The question for InS (Pnnm) is at which share of In replaced by Cd its lattice parameter b reaches 11.1844 Å, within 0.0300 Å. I am answering it with PBEsol calculations in VASP 6.6.1. I have set up calculations at 0, 6.25, 12.5 and 25 % only. Settings between these values are not possible.

I started at 0 %, which gives 10.6765 Å. First run: extreme setting, value too low. Remaining settings lie on one side. Run at 6.25 % gives 10.8433 Å. On a linear estimate through the last two runs, the target lies at about 19.0 %. I used 25 %, the nearest available, and obtained 11.2723 Å. Between 6.25 % and 25 % the value must pass the target, so I calculated at 12.5 % next and got 11.1670 Å. Since this is within the tolerance, no further runs were needed. An interpolation between the runs places the setting for exactly 11.1844 Å near 14.57 %.